Among 10 crystals that contain palladium, we look for one whose elastic constant C12 lies within 3.00 GPa of 89.69 GPa. The calculations use the unnamed code at the r2SCAN level, one candidate at a time. The candidates and their volume per atom, as found in earlier calculations, are as follows.

```
candidate     structure  volume per atom (Å³)
AgPdSnSb           P3m1                  22.1
CdPd          CsCl type                  17.0
PdSe2              Pa-3                  20.2
CrPd4              I4/m                  14.8
Na2PdC2           P-3m1                  17.9
MnPd          CsCl type                  15.0
AuPd          CsCl type                  16.3
ScPdSb     half-Heusler                  21.3
PdSiGe            I-4m2                  17.1
HfPdRuSi2         I-4m2                  15.3
```

Among crystals that contain palladium, a larger volume per atom has mostly gone with a lower elastic constant C12 in earlier results. The search uses this to decide which candidate to try. The search starts with ScPdSb. Its elastic constant C12 comes out at 82.60 GPa. The last result is short of the target, so the search moves to PdSe2, which has a smaller volume per atom (20.2 Å³). It returns 87.60 GPa. This crystal meets the target of 89.69 GPa, which concludes the search after two runs.